# Choice of the strain along [111] under uniaxial stress for a prescribed density of ZnO (zinc blende)

Calculations with MACE-MPA-0+D3(BJ) (MACE) are used to find the strain along [111] under uniaxial stress that brings the density of ZnO (zinc blende) to 5.59 g/cm³, within 0.01 g/cm³. Calculations are available only at the following settings: -4.5, -3, -1.5 and 0 %.

An initial run at 0 % gives 5.56 g/cm³. It is known that stretching a crystal usually lowers its density. As the value so far is too low, the search moves to -1.5 %, which gives 5.59 g/cm³. The target of 5.59 g/cm³ is thus reached within tolerance after two runs.